# Exercise: finding a wanted Debye temperature among crystals that contain nitrogen

Problem: which of 11 crystals that contain nitrogen has a Debye temperature of 539 K, within 10 K? We calculate the Debye temperature one candidate at a time, with SevenNet-l3i5 in SevenNet. The mean atomic mass of each candidate is already known. It is listed below.

```
candidate	structure	mean atomic mass (u)
HfMoN2	P-3m1	75.6
Zr2NbCN2	I4mm	52.6
Hf2NbMoN4	I-4m2	75.2
Lu2YAlN4	R3m	65.2
YSc2AlN4	I4/mmm	32.7
YScInN3	I4mm	48.5
BaTaNO2	P4/mmm	72.9
Sr4MgZnN4	Cmmm	49.6
CaTaNO2	P4/mmm	53.4
Zr2Hf2CN2	R3m	82.8
YScAlN3	P3m1	33.8
```

We can use a trend found in earlier results for crystals that contain nitrogen. In these crystals, the Debye temperature is mostly lower where the mean atomic mass is higher. That guides our choice.

The search begins with YScAlN3, which gives 640 K. This is too high. So we choose a crystal with a higher mean atomic mass: YScInN3, with 48.5 u. It gives 541 K. This is within the tolerance. So this crystal is the one we were looking for.